At which share of Rh replaced by Ag does Rh (fcc) reach a volume per atom of 15.45 Å³, within 0.10 Å³? We answer this with PBEsol calculations in VASP 6.6.1. Only the settings 0, 25, 50, 75 and 100 % are available for runs.

A first run at 100 % returns 16.62 Å³. Starting from an extreme setting left just one direction open once the first value proved too high. Next in line is 50 %, which yields 15.05 Å³. Next comes 75 %, between 50 % and 100 %, where the target lies. It gives 15.78 Å³. Since 15.45 Å³ falls between the results for the neighbouring settings 50 % and 75 %, and neither is within the tolerance, the search stops here. The nearer result is that of 75 %, 15.78 Å³. A straight line between the two reaches the target at roughly 64 %.